Which of the crystals that contain gallium has the wanted band gap?

Our aim was to find a candidate among 14 crystals that contain gallium with a band gap within 0.07 eV of 0.52 eV. The calculations were done one crystal at a time in VASP with TPSS.

From earlier calculations we already know the mean nearest-neighbour distance for every candidate. These values are shown here:

```
candidate,structure,mean nearest-neighbour distance (Å)
YSc2GaN4,R-3m,2.2578
YGaN2,P-4m2,2.0832
TaGa3,I4/mmm,2.6831
AlGa2SbAs2,I-4m2,2.5179
Ga3Ni5,Cmmm,2.4455
GaP,wurtzite,2.3716
Ba3GaO,Pm-3m,2.9337
Al3Ga2InN6,Pm,1.9266
GaIn7N8,Pmm2,2.1231
Ga3AlAs4,P-43m,2.4695
Ga3InAs4,P3m1,2.4976
AlGa2As3,I-4m2,2.4709
GaInN2,R-3m,2.2044
Ga3InO6,Cm,1.8952
```

To pick candidates, we used a trend from earlier results for crystals that contain gallium. There, a larger mean nearest-neighbour distance mostly comes with a smaller band gap.

First we calculated Ga3Ni5: 0.00 eV. The result is too low. GaInN2, with a mean nearest-neighbour distance of 2.2044 Å, is a candidate with a smaller mean nearest-neighbour distance, and it gives 0.54 eV. So this is the crystal we were looking for.